Searching crystals that contain carbon for a target shear modulus

Which of 15 crystals that contain carbon has a shear modulus of 116.2 GPa, within 4.0 GPa? The shear modulus is calculated for one candidate at a time. The calculations use PET-OMAD-S in UPET.

We start from known values. Earlier calculations give the formation energy of all candidates, listed here.

```
candidate  structure  formation energy (eV/atom)
MoSi4C5         P3m1                       -0.04
Ti4Mo4C5          Cm                       -0.54
HfTa2C3         Immm                       -0.84
Si7SnC8          R3m                       -0.07
TiTa2NbC4        R3m                       -0.77
Hf2TaC3         C2/m                       -0.96
W2SiC         P4/mmm                        0.82
TaC         P6_3/mmc                       -0.47
HfTi3CN         Amm2                       -1.07
Zr3HfWC5         R3m                       -0.77
ZrTa2C3         Immm                       -0.82
Ta3NbC4         Pmmm                       -0.68
Si2Ge2SnC      I-4m2                        0.36
Ti4AlGaC2      P-3m1                       -0.80
HfTa2NbC4       P2/m                       -0.79
```

Earlier results for crystals that contain carbon show a trend. Those with a higher formation energy mostly have a lower shear modulus. This guides the choice.

1. First comes Si7SnC8. Its result is 152.6 GPa.
2. That is too high. So the next crystal should have a higher formation energy. The choice is Si2Ge2SnC, with a formation energy of 0.36 eV/atom. It gives 31.2 GPa.
3. The last two results define a straight line. That line meets the target at a formation energy near 0.06 eV/atom. So MoSi4C5 is next, at -0.04 eV/atom. It yields 116.8 GPa.

This meets the target. The crystal is MoSi4C5, with 116.8 GPa.